Calculations with HSE06, run in the unnamed plane-wave code, are used here to find the thickness of a film with (010) faces that brings the minimum direct gap of ZnGaAgSe3 (Cm) to 2.48 eV within 0.01 eV. The calculations can only be run at a fixed set of settings: 4, 6, 8 and 10 Å.

Starting at 10 Å, the calculation gives 2.33 eV. With the first run at a limit of the range and its value too low, the remaining candidates all lie on one side. Trying 8 Å next gives 2.49 eV. With that, the target of 2.48 eV is met within the tolerance after two runs.